## Finding the thickness of a film with (001) faces that gives Li2O (Pnma) a chosen ionisation energy

Using HSE06 in VASP 6.6.1, we look for the thickness of a film with (001) faces that brings the ionisation energy of Li2O (Pnma) to 4.696 eV, within 0.010 eV. Calculations are available at 5.8, 8.7, 11.7 and 14.6 Å and at no other settings.

The search begins with a run at 14.6 Å, which gives 4.779 eV.
The first run used a setting at one end of the range, and its value came out too high. Only settings on one side remain, so the next run uses 11.7 Å. It gives 4.760 eV.
The value moved toward the target, though not far enough. So we continue to 5.8 Å, which gives 4.503 eV.
The target is bracketed by the runs at 5.8 Å and 11.7 Å. A run at 8.7 Å, in between, gives 4.702 eV.
With this result close enough to 4.696 eV, the search ends after four runs.